At which pressure does the lattice parameter a of AgSn2 (P6/mmm) come to 5.2428 Å, within a tolerance of 0.0080 Å? To answer this, a series of PBE calculations was run in VASP. Calculations are available only at 0, 2, 4 and 6 GPa, so the answer can be given only in terms of these settings.

A first calculation at 0 GPa gives a value of 5.3004 Å.

It is established that pressure usually shortens the lattice parameters. As the value found up to this point is too high, the search continued at 4 GPa, where the calculation gave 5.1852 Å.

From a straight line through the last two results, the target should be reached at about 2.0 GPa, and the run at the nearest available setting, 2 GPa, yields 5.2377 Å.

This falls within the tolerance around the target of 5.2428 Å, so the search closes after three runs.